So, for HfTa2VO8 (C222): which pressure brings its change in volume per atom to −5.2 %, to within 0.3 %? We'll work it out with r2SCAN, using VASP 6.6.1. The runs are limited to 3, 6, 9 and 12 GPa, with nothing in between.

Starting at 3 GPa, we get −1.8 %. Here the first run already used the outermost setting and landed too high. With only one side left to try, we take 6 GPa, and the result is −3.6 %.

From a straight line through the last two runs, the target should be around 8.7 GPa. We run at 9 GPa, the nearest available setting, and get −5.3 %. That lands inside the tolerance around the target of −5.2 %, so we stop.

Here are all the runs from above, in the order we did them.

| pressure (GPa) | change in volume (%) |
|---|---|
| 3 | −1.8 |
| 6 | −3.6 |
| 9 | −5.3 |